Here we're looking for the strain along [11-20] under uniaxial stress that gives GaIn4Sb5 (R3m) a uniaxial stress of 0.27 GPa, within 0.06 GPa. The calculations are done with PET-OMAD-S in UPET 0.3.1. The runs are limited to -1, -0.5, +0.5 and +1 %, with nothing in between.

Our first run is at -0.5 %, and it comes out at -0.27 GPa. We know that more stretching needs more tensile stress. With the current value too low, the sensible next step is +1 %, and that gives 0.54 GPa. From a straight line through the last two runs, the target should be around +0.50 %. We run at +0.5 %, the nearest available setting, and get 0.27 GPa. This is close enough to 0.27 GPa, within the tolerance, so the search is done after three runs.